At which pressure would the density of In2CuAu4Sn (Pmm2) come to 13.92 g/cm³, within 0.09 g/cm³? This was determined by r2SCAN calculations in VASP 6.6.1. The set of settings at which runs could be made was restricted to 0, 4, 8, 12 and 16 GPa.

The search began at 0 GPa, which gave 12.45 g/cm³. The run left the value too low. As pressure raises the density, the setting was moved to 4 GPa, and the result was 13.01 g/cm³. From the last two runs, a linear estimate placed the target near 10.5 GPa. The nearest available setting, 12 GPa, gave 13.92 g/cm³. The result lay close enough to the target of 13.92 g/cm³, so the search stopped here.